Finding the pressure that gives BaZrSeO2 (P4/mmm) a prescribed minimum direct gap

The minimum direct gap of BaZrSeO2 (P4/mmm) is to be brought to 1.89 eV, with a tolerance of 0.01 eV, by varying the pressure. All values are obtained from WC calculations in SIESTA. The crystal structures had been relaxed with PBEsol before these calculations were made. It is assumed that runs are possible at 0, 2.5, 5 and 10 GPa and at no other settings.

A first run is made at 0 GPa, and a value of 1.95 eV is obtained. The first run is made at an extreme setting and yields a value that is too high. The remaining settings all lie on one side of it, so 5 GPa is chosen next. The result is 1.88 eV. The target of 1.89 eV is thus met within the tolerance, and the search is complete after two runs.